Using SIESTA 5.4.2 with PBEsol, we searched for the biaxial strain in the (010) plane that brought the density of Zr3HfO8 (Pmm2) to 7.058 g/cm³, within a tolerance of 0.010 g/cm³. Only the settings 0, +1, +2 and +3 % were available for the calculations.

A first calculation was performed at 0 % and yielded 7.235 g/cm³. The result was too high, so the next setting was taken on the side indicated by the relation that stretching a crystal usually lowers its density. +2 % was then calculated, giving 7.059 g/cm³. With this value within the tolerance, the search ended.